Finding a crystal with a target mean nearest-neighbour distance among crystals that contain germanium

We want to find which of 12 crystals that contain germanium has a mean nearest-neighbour distance of 2.43 Å, within 0.03 Å. We calculate the mean nearest-neighbour distance for one candidate at a time with MACE-MPA-0 in MACE. For every candidate, the mean atomic mass is already known. The table shows these values.

```
candidate    structure  mean atomic mass (u)
ZrNbSi8Ge2        Amm2                  46.2
VW2Ge6            C2/m                  94.9
Mg2ZrGeN4           Cm                  33.6
Si3Ge9Sn4         P3m1                  75.8
Ge3N4             P31c                  39.1
Si9Ge2Sn          P31m                  43.1
In2SiGeO7           Cm                  40.2
GeC2O6              C2                  21.4
HfSiGe2O8         C222                  40.0
MgGeN2           P-6m2                  31.2
Si6Ge3Sn2C5       Imm2                  42.7
TiNiGe          P4/nmm                  59.7
```

For crystals that contain germanium, earlier results link a higher mean atomic mass to a larger mean nearest-neighbour distance in most cases, and this guides the choice.

1. We begin the search with In2SiGeO7. Its mean nearest-neighbour distance comes out as 1.77 Å.
2. The value falls short of the target. We therefore try TiNiGe, which has a higher mean atomic mass of 59.7 u, and obtain 2.49 Å.
3. Since the last value is too high, the next candidate is ZrNbSi8Ge2, with a lower mean atomic mass of 46.2 u. We obtain 2.52 Å.
4. With ZrNbSi8Ge2, the result moves the wrong way, contrary to the rule of thumb. This shows that more than the mean atomic mass matters, so we keep searching. Because the result is too high, we move to a lower mean atomic mass and choose Si6Ge3Sn2C5 (42.7 u). Its result is 2.06 Å.
5. Since the last value is too low, the next candidate is Si9Ge2Sn, with a higher mean atomic mass of 43.1 u. We obtain 2.41 Å.

This matches 2.43 Å within the tolerance, so the search ends here after five runs.